# A crystal with a chosen volume per atom among crystals that contain iron

I ask which of 16 crystals that contain iron has a volume per atom of 10.321 Å³, within 0.300 Å³, and calculate the volume per atom for one candidate at a time with PBEsol in Quantum ESPRESSO 7.5. The mean atomic mass of each candidate is already known and is listed below.

| candidate | mean atomic mass (u) |
|---|---|
| CaFe2As2 (I4/mmm) | 60.3 |
| ScFeBiSbO6 (R3) | 52.8 |
| MnFeNi5Ru (Pmm2) | 63.2 |
| MnFe3 (P4/mmm) | 55.6 |
| Fe3PdIr3 (R3) | 121.5 |
| FeCoN2 (P-4m2) | 35.7 |
| FeCoNi (I4mm) | 57.8 |
| TiFeO3 (Pnma) | 30.3 |
| Ca2TiFeO6 (P4/mmm) | 28.0 |
| FeSi (P6_3/mmc) | 42.0 |
| Fe2TeSeS2 (Pm) | 63.7 |
| Li2MnFeO4 (P2) | 23.6 |
| Ti4FeCoO8 (F-43m) | 31.0 |
| Hf6FeSb2 (P-62m) | 152.3 |
| MnFeNi2 (F-43m) | 57.0 |
| TiFeO3 (R-3) | 30.3 |

I choose candidates with the help of earlier results for crystals that contain iron: in these, the mean atomic mass and the volume per atom mostly rise together, so a higher mean atomic mass points to a larger volume per atom.

I start with Fe2TeSeS2 and obtain 15.624 Å³. The value exceeds the target. Next comes Li2MnFeO4, with a lower mean atomic mass of 23.6 u, and it gives 8.719 Å³. From the last two results, a straight line points to a mean atomic mass of about 32.9 u. I take Ti4FeCoO8, whose mean atomic mass of 31.0 u is the closest remaining, and get 10.410 Å³. So this is the crystal the search was meant to find.